**A search among crystals that contain magnesium for a chosen elastic constant C12**

I searched 11 crystals that contain magnesium for an elastic constant C12 of 66.3 GPa, allowing 3.0 GPa. The calculations were made with PBE+D3(BJ) in CP2K 2026.2, one candidate after another. The following table gives the volume per atom of the candidates, taken from earlier calculations.

| candidate | structure | volume per atom (Å³) |
|---|---|---|
| MgTl2As2 | R-3m | 26.716 |
| Mg4ZnO5 | I4/m | 9.695 |
| MgSnO3 | R-3 | 11.736 |
| Mg2SeS | R3m | 24.601 |
| MgAl2As2 | R-3m | 21.291 |
| SrMgF4 | P4/mmm | 13.547 |
| MgAuSn | half-Heusler | 22.466 |
| MgGeO3 | R-3 | 10.092 |
| Mg3ZnO4 | Pm-3m | 9.646 |
| LiMgSn | half-Heusler | 21.586 |
| Mg4ZnSe5 | I4/m | 20.215 |

In earlier results for crystals that contain magnesium, the volumes per atom and elastic constants C12 mostly move in opposite directions, a larger volume per atom going with a lower elastic constant C12. I used this when choosing among the candidates. The first calculation, for MgAl2As2, gave 33.0 GPa. This value is too low. A smaller volume per atom was called for, so I chose SrMgF4, at 13.547 Å³, which gave 65.5 GPa. This crystal is therefore the one sought, found after two runs.